Among 16 crystals that contain gallium, I looked for one with an electronic permittivity of 6.6 (within 0.2), calculating the candidates one after another with r2SCAN+D4 in the unnamed plane-wave code. Here are the values of minimum direct gap for the candidates, all from earlier calculations:

| candidate | structure | minimum direct gap (eV) |
|---|---|---|
| GaN | zinc blende | 2.24 |
| MgAlGaSe4 | I-4 | 2.97 |
| GaSe | Pnnm | 2.08 |
| Ga2BP3 | Imm2 | 1.42 |
| Al4GaAsP4 | R3m | 2.31 |
| LiGaSe2 | I-42d | 2.75 |
| AgGaS2 | I-42d | 1.61 |
| Be2GaCuS4 | I-42m | 2.81 |
| AlGaCu2S4 | I-4 | 1.77 |
| MgGaInO4 | Imma | 2.98 |
| Ga4CN2O | I-42m | 2.14 |
| GaP | R-3m | 1.62 |
| GaS | Pnnm | 2.52 |
| GaN | P6_3/mmc | 1.97 |
| Ga2SiS | I-42d | 1.95 |
| AlGa3As2P2 | Cm | 1.73 |

Since earlier results for crystals that contain gallium show that a larger minimum direct gap mostly comes with a lower electronic permittivity, that relation is used to decide which candidate to try.

The first candidate is AlGa3As2P2, and its electronic permittivity comes out at 9.6.

As the result lies above the target, the search continues with GaS, where the minimum direct gap is larger at 2.52 eV, and obtains 6.5.

Since this meets the target value 6.6, the search is finished.